For Sc2GaN3 (P-3m1), the maximum zone-centre phonon frequency without LO shift depends on the biaxial strain in the (0001) plane. The aim is to find the setting that gives 652.6 cm⁻¹ within a tolerance of 1.0 cm⁻¹, and PBE calculations in Quantum ESPRESSO are used for this. Only a limited set of settings is available for the calculations, namely -2.25, -1.5, -0.75 and 0 %.

First, the calculation is carried out at 0 %. The result is 634.1 cm⁻¹. The first run is made at an extreme setting and yields a value that is too low. The remaining settings all lie on one side of it, so −1.5 % is chosen next. The result is 652.1 cm⁻¹. The required value, 652.6 cm⁻¹, is reproduced within the tolerance, and the search is concluded.